Calculations with PBEsol in SIESTA are used to find the share of Sn replaced by Al at which the lattice parameter c of Sn (I4_1/amd) equals 3.126 Å to within 0.003 Å. Within this work, runs are possible at 0, 3.12, 6.25 and 12.5 % and at no other settings.

Starting at 0 %, the calculation gives 3.188 Å. A value that is too high at an end of the range leaves just one direction to go. So the search moves to 3.12 %. This run gives 3.173 Å.

The last two runs, joined by a straight line, place the target at about 12.9 %. At 12.5 %, the nearest setting to that, the result is 3.128 Å. With this value inside the tolerance, the search is complete after three runs.